Finding the strain along [110] under uniaxial stress that gives MgO (rock salt) a target band gap

The task is to find the strain along [110] under uniaxial stress at which MgO (rock salt) has a band gap of 4.38 eV, within 0.01 eV. Calculations with PW91 in FLEUR provide the answer. Before these calculations, another method, PBE, relaxed the structures. For this task, you pick your runs from -1.5, -0.75, 0, +0.75 and +1.5 % and from nothing else.

You start at 0 % and obtain 4.54 eV.

The value is above the target. A single run gives no direction, so you try +1.5 % next and get 4.38 eV.

With this result the search is complete.